Search over pressure for a set mean nearest-neighbour distance of MgZnO2 (P3m1)

The question is which pressure brings the mean nearest-neighbour distance of MgZnO2 (P3m1) to 1.999 Å, within 0.002 Å. Calculations with PET-OMat-S in UPET 0.3.1 answer it. The available settings are 0, 2.5, 5, 7.5 and 10 GPa. No others can be run.

Starting at 5 GPa yields 1.972 Å. The value so far is too low. It is known that pressure usually brings the atoms closer together. This points to 2.5 GPa. The run there gave 1.984 Å. Fitting a straight line to the last two points puts the target at about −0.6 GPa. The run at 0 GPa, the nearest option, gives 1.998 Å. This matches the target within the tolerance. The search ends here.